The task is to find the strain along [110] under uniaxial stress that brings the transverse strain of Hf2TiSiO8 (I-4m2) to -0.4 % within 0.1 %. To this end, calculations were performed with PBEsol in ABINIT. The available settings are limited to -2.4, -1.2, +1.2 and +2.4 %, and calculations at intermediate values are not possible.

The initial run was made at -1.2 % and produced 0.4 %.

Because a crystal that is stretched in one direction usually shrinks across it, a value that is too high indicates which side of the range to pursue. The run at +1.2 % was chosen on that basis and yields -0.4 %.

This value agrees with the target of -0.4 % within the tolerance, and the search ends here.